Screening crystals of space group P3m1 that contain nitrogen by minimum direct gap

Among 9 crystals of space group P3m1 that contain nitrogen, we look for one with a minimum direct gap of 2.597 eV, to within 0.100 eV. Candidates are calculated one after another with HSE06 in PySCF 2.15.1. All calculations start from structures that had been relaxed with r2SCAN.

The following table gives the known mean atomic mass for every candidate.

| candidate | mean atomic mass (u) |
|---|---|
| ScGa2BN4 | 31.4 |
| YScGaN3 | 40.9 |
| In3BN4 | 51.4 |
| GaAlN2 | 31.2 |
| GaIn3N4 | 58.8 |
| YGaN2 | 46.7 |
| GaInN2 | 53.1 |
| ScIn3N4 | 55.7 |
| YScInN3 | 48.5 |

Guide for the search: in earlier results for crystals of space group P3m1 that contain nitrogen, a higher mean atomic mass mostly came with a smaller minimum direct gap.

The calculation for GaAlN2, the first candidate, gives 4.085 eV.

The result is too high. With a higher mean atomic mass of 40.9 u, YScGaN3 is next and gives 2.861 eV.

Too high, so we move to a higher mean atomic mass. For YGaN2, with 46.7 u, the result is 2.108 eV.

Outcome of the search: no crystal found. The guiding rule, applied to the data collected, narrows the mean atomic mass of the wanted crystal to the range from 40.9 u to 46.7 u. No candidate left untried has a mean atomic mass inside it. Closest so far: YScGaN3, at 2.861 eV.